The aim is to find, among 10 crystals that contain bismuth, a crystal whose maximum zone-centre phonon frequency without LO shift is 285 cm⁻¹ within 20 cm⁻¹. Each candidate is calculated in turn with r2SCAN in the unnamed plane-wave code.

For each candidate, the volume per atom has been calculated before. These values are summarised in the table that follows.

\begin{tabular}{lr}
\hline
candidate & volume per atom (Å³) \\
\hline
KBiS2 (R-3m) & 27.3 \\
Ca6SnBiN2 (Fm-3m) & 23.3 \\
Ba2TaBiO6 (C2/m) & 15.8 \\
NaBiO3 (R3c) & 13.2 \\
SrBiAsO6 (P312) & 14.2 \\
AlGa3Bi2As2 (Cm) & 27.1 \\
LaBi2ClO4 (P4/mmm) & 17.9 \\
LiMgBi (P4/nmm) & 23.1 \\
Sr3Bi2O8 (R-3m) & 16.9 \\
BiBrO (Pnma) & 22.4 \\
\hline
\end{tabular}

For crystals that contain bismuth, earlier results link the volume per atom to the maximum zone-centre phonon frequency without LO shift. Those with a larger volume per atom mostly have a lower maximum zone-centre phonon frequency without LO shift. The search makes use of this trend.

Candidate 1 is Ca6SnBiN2. Its maximum zone-centre phonon frequency without LO shift is 397 cm⁻¹. The value lies above the target. The next choice is AlGa3Bi2As2, with a larger volume per atom of 27.1 Å³. It gives 347 cm⁻¹. The result is above the target. A larger volume per atom is chosen next: KBiS2, with 27.3 Å³, which gives 254 cm⁻¹. By the search rule and the results so far, the wanted crystal should have a volume per atom from 27.1 Å³ to 27.3 Å³. Among the untried candidates, none has a volume per atom in this range. The search therefore ends here. The closest result is 254 cm⁻¹, obtained for KBiS2.